Runs with PBEsol in VASP 6.6.1 are used to find the pressure at which the lattice parameter a of ZrHfN2 (P3m1) equals 3.119 Å within 0.002 Å. Calculations are available only at the following settings: 0, 3, 6 and 12 GPa.

At 0 GPa, the result is 3.141 Å. The value so far is too high. Since pressure usually shortens the lattice parameters, the next run moves to 3 GPa, which gives 3.130 Å. Drawing a straight line through the last two results puts the target near 6.0 GPa. At the nearest setting, 6 GPa, the result is 3.119 Å. Here the result meets the tolerance, and the search ends.

Each run mentioned so far appears in the table below, listed in the order of calculation.

| pressure (GPa) | a (Å) |
|---|---|
| 0 | 3.141 |
| 3 | 3.130 |
| 6 | 3.119 |